Reaching a chosen electron affinity in SiH (P-3m1) by adjusting number of layers

The question here concerns SiH (P-3m1): what number of layers brings its electron affinity to 3.071 eV, give or take 0.010 eV? Calculations with LDA, carried out in GPAW, provide the answer. The structures used here were not relaxed with the same method but had been relaxed beforehand with r2SCAN+D3(BJ). For this question we are restricted to runs at 1, 2, 3 and 5 layers.

The search opens with a run at 2 layers, and the result is 3.020 eV. So far the value is below the target. To learn which way to go, we make a second run at 5 layers, and it returns 3.121 eV. With the target enclosed by the runs at 2 layers and 5 layers, the next choice is 3 layers, between these two settings. There the result is 3.065 eV. That is within the tolerance around the target of 3.071 eV, which brings the search to an end.